The aim is to find the biaxial strain in the (001) plane at which AlNi (CsCl type) attains a c-axis Drude plasma energy of 6.93 eV (tolerance 0.03 eV). Calculations with PBEsol in the unnamed code are used to answer this. Calculations are available only at the following settings: -1.5, -0.75, +0.75 and +1.5 %.

A first calculation is made at −1.5 %, with the result 7.48 eV. An extreme setting was used for the first run, and the resulting value exceeded the target. The remaining settings all lie on one side of it. Of these, +0.75 % came next and gave 7.06 eV.

On a linear estimate from the last two runs, about +1.45 % is required. The run at +1.5 %, closest to this, gives 6.93 eV. This lies within the tolerance, and the search ends here.